Sought: a crystal among 13 crystals of space group Pm whose minimum direct gap is 3.73 eV, within 0.10 eV. The minimum direct gap is obtained with PBEsol in SIESTA, for one candidate at a time.

The following table lists the candidates together with their volume per atom, taken from earlier calculations.

| candidate | volume per atom (Å³) |
|---|---|
| AlGa3As3P | 22.4 |
| ScAl3N4 | 11.4 |
| BaCdC2S2N2Cl2 | 21.5 |
| Pb2SeSO6 | 14.9 |
| Si5Ge3 | 21.3 |
| Si2Ge3SnN8 | 12.6 |
| MgZn2CdS4 | 21.3 |
| MgZn2CdSe4 | 24.7 |
| Si5GeN8 | 10.9 |
| MgZn2CdTe4 | 30.6 |
| MgZnO2 | 12.0 |
| BaSrTi2O6 | 12.3 |
| Si7Ge | 20.6 |

Earlier results for crystals of space group Pm show that those with a larger volume per atom mostly have a smaller minimum direct gap. This was used to guide the choice of candidates. For the first candidate, MgZn2CdS4, a value of 2.06 eV is found. A crystal with a smaller volume per atom is required, as the last value is too low. MgZnO2, whose volume per atom is 12.0 Å³, yields 1.71 eV. Contrary to the rule of thumb, MgZnO2 lies further from the target. The volume per atom alone therefore does not decide the result, and the search goes on. Since the value is too low, a candidate with a smaller volume per atom is chosen. Si5GeN8 (10.9 Å³) gives 4.03 eV. Since the value is too high, a candidate with a larger volume per atom is chosen. ScAl3N4 (11.4 Å³) gives 3.77 eV. The target 3.73 eV is thereby met, so this crystal was taken as the one looked for.